The aim is to find the pressure at which AlGaB2N4 (P3m1) has a lattice parameter c of 12.365 Å to within 0.060 Å, using revPBE+D3(BJ) in CP2K. Calculations can only be run at the following settings: 0, 2, 4 and 8 GPa.

At 0 GPa the result is 13.503 Å. At this stage the value is too high. Given that pressure usually shortens the lattice parameters, the next setting is 4 GPa, at 12.722 Å. Right direction, not far enough: the run at 8 GPa yields 12.383 Å. That is within the tolerance of the target, so the search stops here.